Screening crystals that contain arsenic for a target minimum direct gap

We search 12 crystals that contain arsenic for one with a minimum direct gap of 0.19 eV (to within 0.04 eV), calculating candidates one by one with PBEsol in the unnamed plane-wave code. The candidates and their known mean atomic mass are as follows.

```
candidate           mean atomic mass (u)
Al5SbAs2P2 (Imm2)                   46.8
Ga3SbAsP (Cm)                       72.8
Sr2ZnAsP (Cmc2_1)                   69.3
MgZnAsF (P3m1)                      45.9
AlGa3Sb2As2 (Cm)                    78.7
Al2AsP (Pmn2_1)                     40.0
Al4AsP3 (Amm2)                      34.5
Ga4SbAsP2 (I-42m)                   67.2
AlGa5As5P (P3m1)                    65.1
AlGa2AsN2 (C222_1)                  44.9
In3AsP2 (I-4m2)                     80.2
Al3InAs4 (Amm2)                     61.9
```

For crystals that contain arsenic, earlier results suggest that the minimum direct gap is mostly smaller where the mean atomic mass is higher, and the search follows this trend.

We start with Sr2ZnAsP, which gives 0.53 eV. The value is above the target. The next candidate should have a higher mean atomic mass. In3AsP2 has 80.2 u, and it gives 0.22 eV. The search ends here, since this crystal is the one that matches 0.19 eV.